### A screen of crystals of two elements for a chosen effective electron mass

Which of 9 crystals of two elements has an effective electron mass of 0.126 mₑ, within 0.030 mₑ? We calculate the effective electron mass with TPSS in VASP, one candidate at a time.

The table lists the band gap for each candidate. These values come from earlier calculations.

| candidate | band gap (eV) |
|---|---|
| CdSe (zinc blende) | 0.71 |
| GeC (wurtzite) | 2.36 |
| Li2Te (antifluorite) | 2.58 |
| HfO2 (Pca2_1) | 4.46 |
| HfS2 (Pca2_1) | 1.22 |
| MgO (wurtzite) | 3.47 |
| AlN (zinc blende) | 3.29 |
| AlAs (zinc blende) | 1.54 |
| SnC (R3m) | 0.57 |

In crystals of two elements, band gap and effective electron mass mostly rise together: a larger band gap goes with a larger effective electron mass. Earlier results show this, and we use it here.

We start with SnC. The result is 0.056 mₑ. The result is below the target. Next: a crystal with a larger band gap, namely CdSe (0.71 eV). Result: 0.071 mₑ. Too low. We move to a larger band gap and pick HfS2, whose band gap is 1.22 eV. This gives 0.921 mₑ. The search ends here without a match. The results so far and the search rule place the wanted band gap between 0.71 eV and 1.22 eV. No untried candidate falls in that range. The closest result is that of CdSe, at 0.071 mₑ.